## Setting the film height of GeSb2Te3Se (single layer) by means of the biaxial strain in its plane

This section determines the biaxial strain in its plane at which GeSb2Te3Se (single layer) has a film height of 10.3 Å, to within 0.1 Å, using PET-OMAD-S calculations in UPET. I could run the calculations only at the following settings: 0, +1, +2 and +4 %.

A first run at 0 % resulted in 10.9 Å. At the extreme setting used first, the result came out too high. This left settings on one side only, and the following run, at +1 %, gave 10.8 Å. Going further in the same direction, to +2 %, gave 10.6 Å. From a straight line through the previous two runs, I estimated about +3.5 %. The nearest setting available was +4 %, where the value came out as 10.3 Å. This meets the target: at +4 %, the value is 10.3 Å. The search took four runs.